For TiMoN2 (P-6m2), we vary the biaxial strain in the (10-10) plane until the Fermi velocity matches 2.28 ×10⁵ m/s to within 0.02 ×10⁵ m/s, calculated with r2SCAN in VASP. Before the calculations, each crystal structure was relaxed with PBEsol. No setting other than -3, -2, -1 and 0 % can be sampled.

The search begins at 0 %, with a result of 2.22 ×10⁵ m/s. The opening run at the edge of the range produced a value that is too low. With one side excluded, the search continues at -2 %, which yields 2.31 ×10⁵ m/s. A linear estimate from the last two points places the target near -1.3 %. We run the closest setting, -1 %, and obtain 2.23 ×10⁵ m/s. The target of 2.28 ×10⁵ m/s is bracketed by the neighbouring settings -2 % and -1 %, and no setting lies in between. Of the two, -2 % comes closer with 2.31 ×10⁵ m/s, still outside the tolerance. Linear interpolation suggests about -1.6 %.